The goal is the biaxial strain in the (001) plane that brings the in-plane stress of GaIn2SbAs2 (Imm2) to 0.78 GPa, with a tolerance of 0.08 GPa. The runs use MACE-MPA-0 in MACE. Our setup supports runs at -1.5, -0.75, +0.75 and +1.5 % only.

Starting at +0.75 %, the calculation gives 0.40 GPa.

Because more stretching needs more tensile stress, a result that is too low points to +1.5 % as the next setting. That run gives 0.78 GPa. This lies within the tolerance of the target, so the search ends here.